We sought the biaxial strain in its plane at which the maximum zone-centre phonon frequency without LO shift of MoTeS (single layer) reaches 402 cm⁻¹, within 1 cm⁻¹, using PBEsol calculations in GPAW 26.7.0. No setting other than -1.5, 0, +1.5 and +3 % is accessible to the calculations.

We started at 0 % and obtained 417 cm⁻¹.

The value was too high, but one run cannot show the direction. We therefore ran a second calculation at +3 % and obtained 402 cm⁻¹.

This lies within the tolerance of the target value. No further runs are needed.